To find which of 14 crystals with the half-Heusler structure reaches a net spin moment per atom of 0.62 μB (within 0.04 μB), I calculated candidates one after the other using PBEsol in Quantum ESPRESSO 7.5.

From calculations done before, the mean nearest-neighbour distance of each candidate is as follows:

| candidate | mean nearest-neighbour distance (Å) |
|---|---|
| MnCoS | 2.315 |
| MnNiSb | 2.520 |
| MnAgSi | 2.562 |
| MnPdSb | 2.651 |
| VNiAs | 2.401 |
| MnHgSi | 2.660 |
| VNiSi | 2.347 |
| MnPtSi | 2.485 |
| MnCoTe | 2.508 |
| CoCuPt | 2.405 |
| VNiSb | 2.518 |
| CoNiSi | 2.294 |
| VPtSi | 2.492 |
| MnPtSb | 2.659 |

The guide here was a trend from earlier results for crystals with the half-Heusler structure, in which a larger mean nearest-neighbour distance mostly comes with a larger net spin moment per atom.

The first candidate was MnHgSi, and its net spin moment per atom came out as 1.46 μB.

That is too high, so the next candidate needed a smaller mean nearest-neighbour distance: CoCuPt, with 2.405 Å. It gave 0.77 μB.

Drawing a straight line through the last two points suggests a mean nearest-neighbour distance of roughly 2.350 Å. The closest remaining candidate is VNiSi, at 2.347 Å, which gave 0.29 μB.

A straight line through the last two results puts the target at a mean nearest-neighbour distance of about 2.387 Å. Of the candidates left, VNiAs comes nearest (2.401 Å), and it gave 0.63 μB.

Since this is within the tolerance, this crystal is the answer, found after four runs.